The task is to find the biaxial strain in the (001) plane at which ThPd (Pnma) has a density of 11.87 g/cm³, within 0.01 g/cm³. For this, calculations are made with PBEsol in the unnamed plane-wave code. Runs are restricted to a fixed set of settings, namely 0, +0.5, +1 and +1.5 %.

A value of 11.94 g/cm³ is found in the first run, which is made at 0 %. A value that is too high has been obtained. As stretching a crystal usually lowers its density, the next run is made at +0.5 %. This run yields 11.90 g/cm³. By a linear estimate through the last two points, about +0.88 % would be needed. The run is therefore made at +1 %, the nearest available setting, and gives 11.87 g/cm³. The required accuracy has been reached, and the search is finished with three runs.